We look for the biaxial strain in the (100) plane at which InAlN2 (Cm) has a band gap of 1.73 eV. A deviation of up to 0.02 eV is accepted. The calculations use r2SCAN in VASP 6.6.1. We can run calculations at the following settings only: -1.2, 0, +1.2 and +2.4 %.

The search starts at +1.2 %. The result is 1.54 eV. The result is below the target. A single run gives no direction. So a second run follows at -1.2 %, and it gives 1.73 eV. This is within the tolerance of the target. The search stops here.